This search concerns AgO (I4_1/a): which thickness of a film with (001) faces gives a surface energy of 0.776 J/m², within 0.002 J/m²? Each run is a PBEsol calculation in VASP. The settings available for the runs are 4.6, 6.9, 9.2 and 11.5 Å, and no others.

Run one is at 11.5 Å. It gives 0.772 J/m². The value from the first run, made at the extreme setting, is too low. With only one direction left, we take 6.9 Å next. The result is 0.783 J/m². Between 6.9 Å and 11.5 Å the value crosses the target, so we place the next run at 9.2 Å. The result is 0.777 J/m². The result matches the target within the tolerance, so we stop here.